## Target minimum direct gap in crystals that contain lead: candidate search

Search among 8 crystals that contain lead for a minimum direct gap of 3.00 eV, within 0.08 eV. Method: mBJ in VASP 6.6.1, one candidate per run. Structures: relaxed with rev-vdW-DF2 prior to these calculations. The table lists the mean atomic mass of each candidate, known beforehand.

| candidate | mean atomic mass (u) |
|---|---|
| TaPb2BiO6 (Pmm2) | 90.03 |
| GePbO2 (Cm) | 77.96 |
| CdPbO2 (C2/m) | 87.90 |
| Pb8Se5S3 (Pm) | 134.29 |
| ZnPbO2 (P4mm) | 76.14 |
| Pb3SO6 (P2_1/m) | 74.97 |
| HfPbCO (P3m1) | 103.42 |
| SnPbO2 (P4mm) | 89.48 |

Guide for the choice: in earlier results on crystals that contain lead, those with a higher mean atomic mass mostly had a smaller minimum direct gap.

First candidate: HfPbCO. Its minimum direct gap is 0.28 eV.

Below target. ZnPbO2, whose mean atomic mass is lower at 76.14 u, gives 2.98 eV.

This crystal is the one sought. Search complete.